The task was to find the pressure that brought the mean nearest-neighbour distance of Rh3Pb2Se2 (R-3m) to 2.5456 Å, within 0.0020 Å. Each run was a PBEsol calculation done in VASP 6.6.1. We could only run calculations at 0, 2, 4 and 8 GPa, so we limited the search to these settings.

Our first run was at 0 GPa. It gave 2.5498 Å. At this point the value was too high. We knew that pressure usually brings the atoms closer together, so we chose 2 GPa as the next setting, on the side that this pointed to. It gave 2.5408 Å. The search finished with no match. Between the neighbouring settings 0 GPa and 2 GPa the result passed through the target of 2.5456 Å, but neither run came within the tolerance. The closer of the two was 0 GPa, which gave 2.5498 Å. A straight line through both results reached the target at about 0.9 GPa.